YScGa4N6 (Cm): locating the biaxial strain in the (001) plane that yields a chosen mean nearest-neighbour distance

For YScGa4N6 (Cm), the biaxial strain in the (001) plane is sought at which the mean nearest-neighbour distance equals 1.9912 Å to within 0.0020 Å. The mean nearest-neighbour distance is calculated with PBE using VASP 6.6.1. Calculations could be carried out only at the following settings: -2.4, -1.2, 0, +1.2 and +2.4 %.

The series began at 0 %, with a result of 2.0043 Å. Since the value so far is too high and stretching a crystal usually moves its atoms apart, the search continued with -2.4 %. This run gave 1.9855 Å. The last two results, joined by a straight line, indicate roughly -1.7 %. At -1.2 %, the closest setting, the result was 1.9951 Å. The target of 1.9912 Å is bracketed by the results for -2.4 % and -1.2 %, which are neighbours among the available settings. Both miss the tolerance, so no setting is accepted. The result for -1.2 % is the closest, at 1.9951 Å. By linear interpolation the target would be reached at about -1.7 %.